To find the crystal among 12 cadmium-doped crystals whose change in volume per atom is 3.483 %, within 0.100 %, the candidates were calculated one by one with UPET 0.3.1 at the PET-OMat-S level.

For each of the candidates, the distance to the site's neighbours had already been calculated previously, and the values are listed below.

| candidate | crystal structure | defect | mean distance to neighbours (Å) |
|---|---|---|---|
| BPO4 | I-4 | Cd-doped, cell of 30 atoms | 2.1135 |
| NaZnH3 | cubic perovskite | Cd-doped, cell of 40 atoms | 2.7083 |
| BP | zinc blende | Cd-doped, cell of 54 atoms | 2.3212 |
| ZnIn2Se4 | I-4 | Cd-doped, −1% biaxial strain in the (001) plane, cell of 35 atoms | 2.6815 |
| GaAlSb2 | Cm | Cd-doped, −1.5% biaxial strain in the (11-20) plane, cell of 32 atoms | 2.7795 |
| SnP | rock salt | Cd-doped, cell of 32 atoms | 2.8179 |
| MnAl | CsCl type | Cd-doped, cell of 32 atoms | 2.6427 |
| GdBi2IO4 | P4/mmm | Cd-doped, cell of 32 atoms | 2.4701 |
| In4SeS5 | C2 | Cd-doped, cell of 40 atoms | 2.7405 |
| Au2P3 | C2/m | Cd-doped, cell of 30 atoms | 2.5146 |
| MgGa2SiN4 | I-42m | Cd-doped, cell of 40 atoms | 2.2142 |
| Al2GaSb3 | P3m1 | Cd-doped, cell of 24 atoms | 2.7955 |

The choice of candidates was guided by earlier results for cadmium-doped crystals, which show that those with a larger distance to the site's neighbours mostly have a smaller change in volume per atom.

The first calculation was done for Cd-doped BPO4, and the result is 15.720 %. The result is too high, which points to a larger distance to the site's neighbours. The next candidate is therefore Cd-doped GaAlSb2, with a distance to the site's neighbours of 2.7795 Å, and it gives 0.573 %. A straight line through the last two results puts the target at a distance to the site's neighbours of about 2.6515 Å. Of the remaining candidates, Cd-doped MnAl comes closest with 2.6427 Å, and it gives 2.700 %. From a linear estimate based on the last two results, the target lies at a distance to the site's neighbours of about 2.5923 Å. I therefore chose Cd-doped Au2P3, the nearest remaining candidate with 2.5146 Å, which gives 1.149 %. The value for Cd-doped Au2P3 moved away from the target instead of toward it, so the distance to the site's neighbours is not the whole story, and further candidates were tried. Since the result is too low, I chose a crystal with a smaller distance to the site's neighbours next, namely Cd-doped BP (2.3212 Å), and it gives 3.469 %. This value is sufficiently close to the target, so this crystal is the one the search was aiming for.